Which of these 12 crystals of three elements reaches a volume per atom of 24.4 Å³? A miss of up to 0.8 Å³ is allowed. We compute the volume per atom of one candidate after another, using r2SCAN+D4 in VASP.

The table below gives the known mean atomic mass of each candidate.

| candidate | structure | mean atomic mass (u) |
|---|---|---|
| AlIn3N4 | P-43m | 53 |
| BiSI | Pnma | 123 |
| Al2SeS | P-6m2 | 41 |
| In4Se3S | P3m1 | 91 |
| LiBiO3 | R-3 | 53 |
| CaCdBr4 | P2/m | 79 |
| SiSeS | P2/m | 46 |
| AlInP2 | P3m1 | 51 |
| SrMg2As2 | P-3m1 | 57 |
| AgBO2 | I-42d | 38 |
| MgCdO2 | P3m1 | 42 |
| TlAgSe2 | I-4m2 | 118 |

Earlier results for crystals of three elements show a pattern. Those with a higher mean atomic mass mostly have a larger volume per atom. This guides our choice.

1. MgCdO2 comes first. Its volume per atom is 13.9 Å³.
2. The result is below the target. We move to CaCdBr4, with a higher mean atomic mass of 79 u. Its result is 31.0 Å³.
3. The last two results, joined by a straight line, point to a mean atomic mass of roughly 65 u. Next: SrMg2As2 (57 u), result 24.8 Å³.

That is the crystal we wanted. It took three runs.